# Finding the biaxial strain in the (001) plane that gives Zn3Te2Se (Cmc2_1) the wanted minimum direct gap

I want to find the biaxial strain in the (001) plane at which Zn3Te2Se (Cmc2_1) has a minimum direct gap of 1.103 eV, to within 0.007 eV. The runs use PBE+D3 in SIESTA. The setup allows runs at 0, +1.5, +3 and +4.5 %, with no settings in between or beyond these.

At 0 % the result is 1.119 eV. The starting point was the extreme setting, and the value it produced was too high. Because no setting lies further out, the remaining candidates are all on one side. Running +1.5 % gives 1.102 eV.

The result is within the tolerance, so no further runs are needed. The search took two runs in total. Between the runs, an interpolation puts the exact value of 1.103 eV at about +1.41 %.